**Biaxial strain in the (001) plane needed for a given mean nearest-neighbour distance of FeCo6Pt7 (P4/mmm)**

Which biaxial strain in the (001) plane gives FeCo6Pt7 (P4/mmm) a mean nearest-neighbour distance of 2.6672 Å, within 0.0002 Å? Runs with PBE in the unnamed code are used to find it. Runs are available only at -1.5, -1, -0.5 and 0 %.

The search starts at 0 %. The result is 2.6678 Å. The last result was too high. The next setting was chosen on the side indicated by a known effect. That effect is that stretching a crystal usually moves its atoms apart. With -1 %, the value is 2.6665 Å.

The last two runs, joined by a straight line, point to about -0.46 %. The next run is at -0.5 %, the nearest setting. It gives 2.6673 Å. The search finished after three runs. The last result is within the tolerance.